**Tuning the volume per atom of GeSb2Te2Se2 (R-3m) by pressure**

The question is which pressure brings the volume per atom of GeSb2Te2Se2 (R-3m) to 27.35 Å³, within 0.06 Å³. It is answered by MACE-MPA-0 calculations carried out with MACE 0.3.16. Runs are available at 0, 0.5, 1 and 2 GPa and at no intermediate or further settings.

A first run at 0.5 GPa results in 27.04 Å³.

So far the result is too low. From physics, pressure lowers the volume per atom. Accordingly, 0 GPa was run next, and it gave 27.36 Å³.

Since this is close enough to 27.35 Å³, the search is complete.

Interpolated between the calculated points, the setting for exactly 27.35 Å³ is about 0.016 GPa.